Which thickness of a film with (110) faces gives CuTe (rock salt) a density of states near the Fermi level of 0.487 states/eV per atom, within 0.030 states/eV per atom? Calculations with PBE+D3(BJ) in CP2K will tell us. Our options for the calculation are 3.8, 5.7, 7.6 and 9.5 Å. Any answer has to be one of these.

We start at 7.6 Å and get 0.668 states/eV per atom. The result is too high. To find out which way to go, we need a second point, taken at 9.5 Å, and it comes out at 0.480 states/eV per atom. So we are within the tolerance of the target and can stop here.